The search covers 12 crystals that contain zinc and looks for an effective electron mass of 0.30 mₑ within 0.01 mₑ. Each candidate is calculated in turn with PBEsol in VASP 6.6.1.

The table lists the band gap for each candidate, taken from earlier calculations.

```
candidate           band gap (eV)
ZnAl2Se4 (I-4)              2.201
ZnCd5Te3Se3 (Cm)            0.329
Zn3Cd5Se4S4 (Cm)            0.684
MgZn7O8 (P3m1)              0.861
ZnCd3SeS3 (R3m)             1.002
ZnCdCu4Si2Se8 (Pm)          0.420
Zn2Al3InO8 (R-3m)           2.740
ZnCd2HgS4 (P1)              0.738
ZnCd2HgS4 (Pc)              0.664
MgZnHF3 (Cmcm)              4.843
ZnAlInO4 (R3m)              1.778
MgZn3Si2Ge2N8 (P1)          2.809
```

Among crystals that contain zinc, earlier results show that a larger band gap mostly goes with a larger effective electron mass. This guides the choice of candidates.

The search starts with MgZn7O8, whose effective electron mass comes out as 0.16 mₑ. Since the value is too low, the next candidate is ZnAlInO4, whose band gap is larger (1.778 eV). Result: 0.25 mₑ. The linear estimate from the last two results is a band gap of about 2.287 eV. The closest candidate left is ZnAl2Se4, at 2.201 eV, which gives 0.19 mₑ. The result for ZnAl2Se4 moved away from the target, against the rule of thumb, so band gap is not all that counts. The search continues. Since the value is too low, the next candidate is Zn2Al3InO8, whose band gap is larger (2.740 eV). Result: 0.30 mₑ. This crystal is the one sought, and the search ends.